# Tuning the band gap of AlN (wurtzite) through the strain along [1-100] under uniaxial stress

To find the strain along [1-100] under uniaxial stress for which the band gap of AlN (wurtzite) equals 6.125 eV within 0.010 eV, we run a series of PBEsol0 calculations in VASP. We used crystal structures relaxed earlier with PBEsol. We can run calculations at -1.2, 0, +1.2 and +2.4 %, and at no other settings.

We start at 0 %, which gives 6.219 eV. Since the result is too high and the direction is not yet known, a second run at +2.4 % is needed. It yields 6.020 eV.

From a linear estimate based on the last two runs, the target lies at about +1.1 %. Running at +1.2 %, the nearest available setting, yields 6.123 eV. The result falls within the tolerance, which completes the search in three runs.